Which biaxial strain in the (001) plane gives AlSb (zinc blende) a maximum zone-centre phonon frequency without LO shift of 316.2 cm⁻¹, within 0.5 cm⁻¹? To find out, we ran SCAN calculations in VASP 6.6.1 at several settings. We were able to run the calculations at 0, +1, +2 and +3 %, and at no other settings.

A first calculation at +3 % gives a value of 308.9 cm⁻¹. The starting setting was at one end of the range, and the value it produced is too low. This leaves only settings on one side to try. We therefore continue with +2 %, which yields 312.8 cm⁻¹. Based on a linear estimate through the last two runs, the target should lie at about +1.1 %. At +1 %, the nearest available setting, the result is 316.2 cm⁻¹. The result is close enough to the target of 316.2 cm⁻¹, and the search stops after three runs.